Dependence of the phonon-limited resistivity at 300 K of MoC (WC type) on pressure

The pressure required for MoC (WC type) to have a phonon-limited resistivity at 300 K of 7.21 μΩ cm, within a tolerance of 0.07 μΩ cm, is found through a series of PBEsol calculations in the unnamed code. Calculations are available only at the settings 0, 5, 10, 15 and 20 GPa.

The search begins at 0 GPa, where the result is 7.62 μΩ cm. The value from the first run, made at the end of the available range, is too high. The search accordingly moves to the settings that remain on one side, beginning with 10 GPa, which gives 6.84 μΩ cm. By a linear estimate through the last two points, the target lies at about 5.3 GPa. The next run therefore uses 5 GPa and gives 7.20 μΩ cm. This satisfies the tolerance, which concludes the search.